The effective hole mass of GaCd2AgS4 (I-42m) is to be brought to 0.304 mₑ, within 0.010 mₑ, by choosing the share of S replaced by Se. Calculations use PBEsol in the unnamed plane-wave code. Only the settings 0, 25, 75 and 100 % are available for calculation.

Run 1 is at 0 % and gives 0.377 mₑ. A value that is too high at the end of the range leaves only one direction open. This was the case for the first run. The next run used 25 %. The calculation gave 0.308 mₑ. This is within the tolerance. The search is complete.